The aim is to find the biaxial strain in the (0001) plane at which Mn2TeSe (P-6m2) has a band gap of 0.651 eV, within 0.020 eV. Method: r2SCAN in VASP. Atomic positions and cells were first relaxed with PBE. The available settings are -1.6, -0.8, 0, +0.8 and +1.6 %, and no others can be run.

Starting at +1.6 % gives 0.817 eV.

Starting at the extreme setting left a value that is too high. Every remaining setting lies on one side. The next run uses +0.8 % and gives 0.730 eV.

A linear estimate from the last two runs puts the target near +0.07 %. The closest setting, 0 %, gives 0.638 eV.

This is within the tolerance of the target, so the search ends.